This exercise looks for a band gap of 1.110 eV, within 0.040 eV, among 10 crystals that contain arsenic. Candidates are run one after the other with HSE06@PBE in GPAW. All structures had been relaxed beforehand with PBE.

The mean atomic mass of every candidate is already known and is listed below.

```
candidate    structure  mean atomic mass (u)
Al2Ga2AsP3          Cm                    45
GaInAsP         Pmc2_1                    73
Y3ZnTlAsP3         R3m                    78
Al3As2P           P3m1                    44
BaSrAs4O12        P2/m                    40
Tl6SbAsO6           Cm                   108
Al2Ga2Sb3As         C2                    79
Al2InAs3          P3m1                    66
Al8Bi2SbAs5      I-42m                    71
K4ZnBiAs           R3m                    72
```

Within crystals that contain arsenic, earlier results show that the band gap is mostly smaller when the mean atomic mass is higher. Candidates are chosen with this in mind.

1. We start with Al3As2P and obtain a band gap of 2.059 eV.
2. We need a lower value and therefore a higher mean atomic mass. The next candidate, Al2InAs3 (66 u), yields 1.327 eV.
3. The last two results, joined by a straight line, point to a mean atomic mass near 73 u. Running GaInAsP, whose mean atomic mass of 73 u is the nearest among those left, gives 0.995 eV.
4. A straight line through the last two results puts the target at a mean atomic mass of about 71 u. Of those left, Al8Bi2SbAs5 comes nearest (71 u), and it gives 1.045 eV.

The earlier results narrow the wanted mean atomic mass to the range from 66 u to 71 u. None of the candidates not yet computed lies inside it, so the search stops here. The result closest to 1.110 eV was that of Al8Bi2SbAs5, 1.045 eV.